Among 10 crystals that contain germanium, which reaches a band gap of 3.586 eV to within 0.100 eV? CP2K calculations with PBE, one candidate at a time, will tell. The calculations use structures relaxed previously with PBEsol.

The mean atomic mass of each candidate, known beforehand, is listed below.

```
candidate,mean atomic mass (u)
CeFeCoGe2 (I-4m2),80.03
Pt3Ge (C2/m),164.47
Zr2TiGeO8 (C2/m),35.91
TaNb2GeO8 (Pmm2),47.28
HfGeO4 (P2_12_12),52.52
PdRuGe2 (P2_1),88.19
Y2HfGeO7 (Cm),49.18
BaAlGeH (P3m1),59.49
Ge5SnN8 (Pm),42.42
GeO2 (Ima2),34.88
```

Earlier results for crystals that contain germanium show that those with a higher mean atomic mass mostly have a smaller band gap. This guides the choice of candidates.

Starting with PdRuGe2, the band gap comes out at 0.000 eV.

Too low, so next comes a crystal with a lower mean atomic mass: Zr2TiGeO8, at 35.91 u. It gives 1.452 eV.

The result is below the target. We move to a lower mean atomic mass and take GeO2 (34.88 u), which gives 3.647 eV.

This is the crystal that was looked for. Total: three runs.